This search looks for an ionisation energy of 6.107 eV, within 0.070 eV, among 15 films with (11-20) faces, calculating one candidate at a time with HSE06@PBE in GPAW. All calculations use structures previously relaxed with PBEsol. Earlier calculations provide these band gaps for the candidates:

| candidate | crystal structure | film | band gap (eV) |
|---|---|---|---|
| MgTe(11-20) | wurtzite | 16.0 Å | 3.4 |
| NaAgBrCl(11-20) | R3m | 6.1 Å | 3.9 |
| GaAs(11-20) | wurtzite | 6.0 Å | 1.4 |
| ZnCdTe2(11-20) | R3m | 8.9 Å | 2.4 |
| AlBAsN(11-20) | R3m | 8.1 Å | 1.3 |
| Zn3HgS4(11-20) | P3m1 | 5.8 Å | 3.2 |
| B2SbAs(11-20) | R3m | 8.9 Å | 0.9 |
| SrMoSnO6(11-20) | P312 | 10.7 Å | 3.5 |
| In3AsP2(11-20) | P3m1 | 6.3 Å | 1.1 |
| YNbSN2(11-20) | P-6m2 | 3.6 Å | 2.5 |
| Zn2Cd2Te3Se(11-20) | – | 9 Å, Se at the surface | 2.2 |
| MgCdTe2(11-20) | P3m1 | 4.6 Å | 3.3 |
| MgCdSeS(11-20) | P3m1 | 16.7 Å | 3.0 |
| GeS(11-20) | R3m | 11.3 Å | 1.2 |
| Zn2SeS(11-20) | P3m1 | 5.8 Å | 3.6 |

The choice draws on earlier results for films with (11-20) faces: there, a larger band gap usually comes with a higher ionisation energy. The search starts with Zn3HgS4(11-20), which gives 6.767 eV. A smaller band gap should lower the result, so ZnCdTe2(11-20) (2.4 eV) follows and gives 5.689 eV. A straight line through the last two results puts the target at a band gap of about 2.7 eV. Of the remaining candidates, YNbSN2(11-20) comes nearest, at 2.5 eV, and gives 6.720 eV. The search closes here. From the results and the rule used to pick candidates, the wanted band gap lies between 2.4 eV and 2.5 eV, and none of the untried crystals has a value in that range. Closest so far: ZnCdTe2(11-20), with 5.689 eV.